# A target formation energy among crystals that contain gallium

Which of 14 crystals that contain gallium has a formation energy of -0.281 eV/atom, within 0.060 eV/atom? The formation energy is calculated with PBE in VASP, one candidate at a time.

The table gives the mean atomic mass, already known, for every candidate.

| candidate | structure | mean atomic mass (u) |
|---|---|---|
| Al3GaSb4 | R3m | 79.71 |
| GaInTeS | C2 | 86.05 |
| Al3GaAsP3 | Pmm2 | 39.81 |
| AlGa3InN5 | P1 | 42.10 |
| LiGaTe2 | R-3m | 82.97 |
| GaNi6Bi | Pmm2 | 78.86 |
| Nb4AlGaC2 | P-6m2 | 61.54 |
| AlGa2Sb3 | P3m1 | 88.62 |
| Y3Sc4GaN8 | Pm | 39.27 |
| ZrGa6Fe6 | Immm | 64.97 |
| SrYGaO4 | I4mm | 44.32 |
| Al3GaP4 | P6_3mc | 34.32 |
| AlGaIn2P4 | P3m1 | 56.28 |
| GaIn3Sb2P2 | R3m | 89.96 |

Among crystals that contain gallium, a higher mean atomic mass mostly goes with a higher formation energy, according to earlier results. The choice of candidate follows this. GaNi6Bi comes first. Its formation energy is -0.049 eV/atom. Since the value is too high, ZrGa6Fe6 follows, with its lower mean atomic mass of 64.97 u. The result is -0.303 eV/atom. It is therefore the crystal that was sought, and no further candidates need checking.